Here is a search problem. Which of these 11 crystals that contain iron has a net spin moment per atom of 1.556 μB to within 0.070 μB? We answer it with SIESTA 5.4.2 at the PBE level, one candidate after another.

The table below lists the mean nearest-neighbour distance of each candidate, known from earlier calculations.

```json
[
  {"candidate": "FeCo3Si4 (R3)", "mean nearest-neighbour distance (Å)": 2.312},
  {"candidate": "LiFeH4 (Cmmm)", "mean nearest-neighbour distance (Å)": 1.637},
  {"candidate": "LiFe6P4 (P-6m2)", "mean nearest-neighbour distance (Å)": 2.293},
  {"candidate": "Fe4Co2NiPt (C2/m)", "mean nearest-neighbour distance (Å)": 2.537},
  {"candidate": "FeNiPt2 (P4/mmm)", "mean nearest-neighbour distance (Å)": 2.672},
  {"candidate": "Fe3Pd2Pt (P4/mmm)", "mean nearest-neighbour distance (Å)": 2.687},
  {"candidate": "ZnCr4FeS8 (F-43m)", "mean nearest-neighbour distance (Å)": 2.364},
  {"candidate": "Fe4Co3Ni (Im-3m)", "mean nearest-neighbour distance (Å)": 2.473},
  {"candidate": "Fe2SO (R-3m)", "mean nearest-neighbour distance (Å)": 2.246},
  {"candidate": "CdFeO2 (Pmmm)", "mean nearest-neighbour distance (Å)": 2.290},
  {"candidate": "CrFeNiPt (P4mm)", "mean nearest-neighbour distance (Å)": 2.548}
]
```

Among crystals that contain iron, a larger mean nearest-neighbour distance has mostly gone with a larger net spin moment per atom in earlier results, which tells us where to look. We start with Fe4Co3Ni, which gives 2.163 μB. That's above the target. Next is Fe2SO, whose mean nearest-neighbour distance is smaller at 2.246 Å, and it gives 0.000 μB. Drawing a straight line through the last two points, we expect the target near a mean nearest-neighbour distance of 2.409 Å. The closest candidate left is ZnCr4FeS8, at 2.364 Å. Its result is 1.143 μB. At this point the exercise has a clear outcome. Following the rule, the wanted crystal should have a mean nearest-neighbour distance from 2.364 Å to 2.473 Å, but no untried candidate lies in that interval. Of the crystals we did compute, ZnCr4FeS8 came nearest, with 1.143 μB. In all, the search took three runs.